Locating the strain along [001] under uniaxial stress at which Al4Sb2AsP (Cm) attains a target minimum direct gap

For Al4Sb2AsP (Cm), we seek the strain along [001] under uniaxial stress that yields a minimum direct gap of 1.040 eV to within 0.004 eV, by means of PBEsol calculations in SIESTA 5.4.2. No settings other than -3, -1.5, 0, +1.5 and +3 % were included in the calculations.

Starting at 0 %, we obtain 1.025 eV. As the result lies below the target and the direction of change is not yet known, a second calculation is carried out at -1.5 %. It gives 1.041 eV. Agreement with 1.040 eV is thus achieved within the tolerance, concluding the search after two runs. Interpolation indicates that exactly 1.040 eV corresponds to roughly -1.41 %.